**Finding the share of Ge replaced by Si that brings FeGe (P6/mmm) to a chosen lattice parameter a**

This search asks which share of Ge replaced by Si gives FeGe (P6/mmm) a lattice parameter a of 4.9040 Å, to within 0.0020 Å. Each step is a PBEsol calculation in GPAW. Each candidate setting must come from this list: 0, 5.56, 11.11 and 16.67 %.

A first calculation at 11.11 % yields 4.8926 Å.

Too low. To find the direction, we add a run at 0 % and obtain 4.9123 Å.

A linear estimate places the target around 4.7 %. We take the nearest setting, 5.56 %, and obtain 4.9030 Å.

The value falls inside the tolerance around the target, which ends the search after three runs.